The task is to pick, from 9 crystals of space group Pa-3, the one whose volume per atom is 18.067 Å³ within 0.300 Å³. We work through the candidates one by one, using PBEsol in GPAW.

Before starting, it helps to list what we already know: the mean atomic mass of every candidate.

```
candidate,mean atomic mass (u)
RuO2,44.36
IrSe2,116.72
MnS2,39.69
CoP2,40.29
IrO2,74.74
CoSe2,72.29
SnTe2,124.64
P2C,24.65
RhSe2,86.95
```

When we look at earlier results for crystals of space group Pa-3, a higher mean atomic mass tends to go with a larger volume per atom. That gives us a sensible way to choose. First up is IrO2, for which we obtain 9.557 Å³. Since the value falls short, we look for a higher mean atomic mass. IrSe2 has 116.72 u, and its result is 18.073 Å³. This lies within the tolerance, so the search ends with this crystal.